Among 10 crystals of space group I-4m2 that contain oxygen, one with a transverse speed of sound of 3.33 km/s, within 0.05 km/s, is sought. Candidates are calculated one at a time with PET-OMat-S in UPET.

Earlier calculations supply the following values of volume per atom:

| candidate | volume per atom (Å³) |
|---|---|
| Li2NiCuO4 | 8.66 |
| Li2FeCuO4 | 8.94 |
| MgCdNi4O8 | 10.90 |
| NbVBi2O8 | 15.52 |
| Si2BiSbO8 | 12.21 |
| LiLaSb2O7 | 14.16 |
| TaFeO4 | 12.80 |
| HfGeO4 | 12.61 |
| ErSbO4 | 15.04 |
| GdErV2O8 | 13.84 |

For crystals of space group I-4m2 that contain oxygen, earlier results link a larger volume per atom to lower values of transverse speed of sound in most cases, which guides the choice of candidate.

Calculated first, TaFeO4 gives 2.74 km/s. That is too low, so a crystal with a smaller volume per atom comes next: MgCdNi4O8, with 10.90 Å³. It gives 3.03 km/s. A straight line through the last two results puts the target at a volume per atom of about 8.93 Å³. Of the crystals left, Li2FeCuO4 comes nearest (8.94 Å³), and it gives 4.21 km/s. The results so far and the rule that guided the search place the wanted volume per atom between 8.94 Å³ and 10.90 Å³, but no untried candidate falls in that range. The closest result, after three runs, was that of MgCdNi4O8, at 3.03 km/s.